At which share of Si replaced by Sn does the lattice parameter b of Si3Ge3N8 (Pm) come to 3.1769 Å, within 0.0100 Å? This is answered with calculations in SIESTA, using vdW-DF-C09. Runs can be carried out at 0, 33.3, 66.7 and 100 % and at no other settings.

A first calculation at 0 % yields 3.0144 Å.

The first run was made at a setting at one end of the range, and its value was too low, so only settings on one side remain. The next run therefore uses 66.7 %, which gives 3.1752 Å.

The search is complete. At 66.7 % the result is 3.1752 Å, close enough to 3.1769 Å.